The biaxial strain in the plane normal to [111] at which C (diamond) reaches a given volume per atom

The runs below search for the biaxial strain in the plane normal to [111] that gives C (diamond) a volume per atom of 5.59 Å³, allowing 0.01 Å³ either way. They were done with r2SCAN in the unnamed plane-wave code. The data set contains runs for -2.5, -0.83, -0.42 and 0 %, and for no other settings.

At 0 %, the first calculation gives 5.64 Å³. We know that stretching a crystal usually gives it more volume. With the value so far too high, the next run is placed at −0.42 %. It gives 5.60 Å³. The result is within the tolerance, so the search stops here.